Which biaxial strain in the (001) plane gives Li2O (antifluorite) a density of 1.99 g/cm³, within 0.01 g/cm³? We address this with PBEsol calculations in VASP. Calculations are available only at -2, -1, 0, +1 and +2 %.

We begin with +1 %, which gives 2.02 g/cm³.
The result to date is too high. The next step follows from the fact that stretching a crystal usually lowers its density. Setting +2 % gives 1.99 g/cm³.
The result 1.99 g/cm³ at +2 % lies within the tolerance. The search ends after two runs.